The question was which of 9 crystals that contain lithium had an effective electron mass of 0.782 mₑ, within 0.020 mₑ. I calculated the effective electron mass for one candidate at a time with PBEsol in the unnamed code. Values of minimum direct gap for all candidates were available from earlier calculations, as follows:

| candidate | structure | minimum direct gap (eV) |
|---|---|---|
| LiYRhSb | F-43m | 1.2 |
| LiNbS3 | R3c | 0.7 |
| Li2PbF6 | P321 | 3.4 |
| LiLuRhSb | F-43m | 1.0 |
| Li2SiF6 | P321 | 8.3 |
| Li2SnF6 | P321 | 5.4 |
| Li3AlGa2O6 | Cm | 1.2 |
| Li2GeF6 | P321 | 6.3 |
| LiScRhSb | F-43m | 1.3 |

I relied on a trend seen in earlier results for crystals that contain lithium: a larger minimum direct gap mostly came with a larger effective electron mass.

My first pick was LiLuRhSb, with a result of 0.355 mₑ.

Since the value was too low, I went for Li2SnF6, with a larger minimum direct gap of 5.4 eV. It came out at 0.778 mₑ.

The result was within the tolerance, so the search among the crystals ended here after two runs.